Which of 12 films that contain bromine has a work function of 4.995 eV, within 0.060 eV? We calculate the work function of one candidate at a time with PBEsol in VASP 6.6.1.

The following table collects the mean nearest-neighbour distance of each candidate, as known from earlier calculations.

```
candidate           crystal structure                     film  mean nearest-neighbour distance (Å)
Cs2Ag5Br7(110)                      –  14 Å, Cs at the surface                                2.895
Cu2SeBr(11-20)                    R3m                    3.9 Å                                2.286
Sr3CaMg2P3Br3(110)                  –   9 Å, Mg at the surface                                2.924
Ti2SnBrN3(110)                 P4/mmm                    8.6 Å                                2.089
Sr3CaZn2P3Br3(110)                  –   9 Å, Zn at the surface                                2.925
Cu2AsBr(11-20)                   P3m1                    8.9 Å                                2.317
Sr3CaCd2P3Br3(110)                  –   9 Å, Cd at the surface                                2.928
AlSnBrN2(100)                   I-4m2                    3.7 Å                                1.947
Al2Sn2IBrN4(100)                    –    7 Å, I at the surface                                2.021
LiCrPBr(11-20)                   P3m1                    3.5 Å                                2.387
Al2Sn2BrN4Cl(100)                   –   7 Å, Cl at the surface                                1.985
Sn2SbBr(11-20)                  P-6m2                    6.4 Å                                2.938
```

Among films that contain bromine, a larger mean nearest-neighbour distance mostly goes with a smaller work function, according to earlier results. The search uses this to pick its next candidate.

The search starts with Al2Sn2BrN4Cl(100). Its work function is 5.400 eV. Too high. We turn to Cu2SeBr(11-20), whose mean nearest-neighbour distance is larger at 2.286 Å, and obtain 5.449 eV. Cu2SeBr(11-20) goes the wrong way, which shows that the mean nearest-neighbour distance alone does not decide the outcome. We carry on. Since the value lies above the target, we choose LiCrPBr(11-20) for its larger mean nearest-neighbour distance, 2.387 Å. Its result is 4.730 eV. A straight line through the last two results puts the target at a mean nearest-neighbour distance of about 2.350 Å. Of the remaining candidates, Cu2AsBr(11-20) comes nearest with 2.317 Å, and it gives 4.985 eV. This is the crystal the search is after, found after four runs.